# Finding the strain along [0001] under uniaxial stress that gives CdS (wurtzite) a set transverse strain

Using PBEsol in ABINIT, we searched for the strain along [0001] under uniaxial stress giving a transverse strain of -0.391 % for CdS (wurtzite), to within 0.080 %. The available runs covered -2.4, -1.2, +1.2 and +2.4 % and no other settings.

The first run, at -1.2 %, gave 0.395 %. So far the value had been too high. As a crystal that is stretched in one direction usually shrinks across it, the search continued at +2.4 %, where the result was -0.761 %. A linear estimate from the last two runs put the target near +1.2 %, so we ran at +1.2 %, the closest setting available. It gave -0.386 %. The run at +1.2 % gave -0.386 %, which met the target of -0.391 %, after three runs.